Finding the biaxial strain in the (0001) plane at which LaLuSO2 (P3m1) reaches a target density

Question: at which biaxial strain in the (0001) plane does the density of LaLuSO2 (P3m1) reach 5.766 g/cm³, within 0.006 g/cm³? Calculations with PBE in VASP answer it. Runs are possible only at -1.5, -0.75, 0, +0.75 and +1.5 %.

At 0 %, the first result is 5.722 g/cm³. With the value too low, the search turns to −0.75 %, because stretching a crystal usually lowers its density. The run gives 5.752 g/cm³. The direction is right, but the step is too short. At −1.5 %, the value becomes 5.782 g/cm³. −1.5 % and −0.75 % sit next to each other in the list of settings. Their results enclose 5.766 g/cm³, but each misses it by more than the tolerance. The search stops here with −0.75 % as the closest, at 5.752 g/cm³. A straight line between the two points crosses the target near −1.10 %.